Selection from mercury-doped crystals for a given maximum gap near the Fermi level

Search among 10 mercury-doped crystals for a maximum gap near the Fermi level of 0.746 eV within 0.040 eV, calculating one candidate at a time with LDA in CP2K 2026.2. Distance to the site's neighbours for each candidate, from earlier calculations:

```
candidate  crystal structure                      defect  mean distance to neighbours (Å)
ZnTe                  P6_422  Hg-doped, cell of 24 atoms                            2.801
Al2CdSe4            I4_1/amd  Hg-doped, cell of 28 atoms                            2.592
ZnIn2Se4                 I-4  Hg-doped, cell of 35 atoms                            2.625
AlGaInP3                P3m1  Hg-doped, cell of 36 atoms                            2.496
GaSe                     R3m  Hg-doped, cell of 28 atoms                            2.612
Al3GaP4                P-43m  Hg-doped, cell of 32 atoms                            2.488
AlInP2                   R3m  Hg-doped, cell of 28 atoms                            2.485
AlAgTe2                I-42d  Hg-doped, cell of 32 atoms                            2.775
GaAlP2                 P-4m2  Hg-doped, cell of 32 atoms                            2.479
GaAgTe2                I-42d  Hg-doped, cell of 32 atoms                            2.772
```

Earlier results for mercury-doped crystals show that those with a larger distance to the site's neighbours mostly have a smaller maximum gap near the Fermi level. This guides the choice.

Start with Hg-doped Al3GaP4. Its maximum gap near the Fermi level is 1.456 eV.

The result is too high, so Hg-doped GaAgTe2 follows, its distance to the site's neighbours larger at 2.772 Å. Result 0.210 eV.

By a straight line through the last two points, the target lies near 2.650 Å in distance to the site's neighbours. Hg-doped ZnIn2Se4 (2.625 Å) is nearest and gives 0.759 eV.

This is the crystal sought, found after three runs.